The share of Si replaced by Ge at which the lattice parameter c of Si (I4/mmm) reaches 3.94 Å within 0.01 Å is sought. It is determined by PBEsol calculations with GPAW. Results can be obtained at 0, 37.5, 62.5, 87.5 and 100 % and at no intermediate or additional settings.

A first run is made at 100 %, giving 4.02 Å. With the end of the range already tried and found too high, the remaining settings all lay on one side. Of these, 87.5 % was chosen next. It gave 4.00 Å. Not far enough yet. The next run is made further on, at 37.5 %, and gives 3.90 Å. From a straight line through the last two results, the target is expected at about 58 %. The run at 62.5 %, the nearest possible, gives 3.95 Å. This result lies within the tolerance of the target value, so no further runs were made.